Finding the pressure at which SnSiO4 (P2_1/c) reaches a target minimum direct gap

The question is which pressure gives SnSiO4 (P2_1/c) a minimum direct gap of 2.005 eV, with a tolerance of 0.020 eV. LDA calculations in GPAW 26.7.0 settle it. Geometries come from a prior relaxation with PBEsol. The available settings are 0, 2, 4 and 8 GPa. No other setting can be run.

At 0 GPa, the first calculation gives 1.836 eV. The opening run, at the extreme setting, gave a value below the target. That leaves settings on a single side, and 4 GPa came next, with a result of 2.009 eV.

Since the result is within the tolerance, the search ends. An exact 2.005 eV would lie at roughly 3.91 GPa, interpolating between the runs.